Search over share of Nb replaced by Ta for a chosen bulk modulus in Nb (bcc)

Search over the share of Nb replaced by Ta for Nb (bcc), target bulk modulus 187.65 GPa, tolerance 1.00 GPa. Method PBEsol, program unnamed. Available settings for the runs: 0, 25, 50, 75 and 100 %. No other values can be run.

Run 1, at 0 %, gives 182.18 GPa. The starting setting was the end of the available range, and its value was too low. The search can move in one direction only. Next: 50 %, giving 194.51 GPa. The last two runs, joined by a straight line, put the target near 22 %. At 25 %, the nearest setting, the result is 188.07 GPa. That meets the target 187.65 GPa within tolerance. Search stopped after three runs.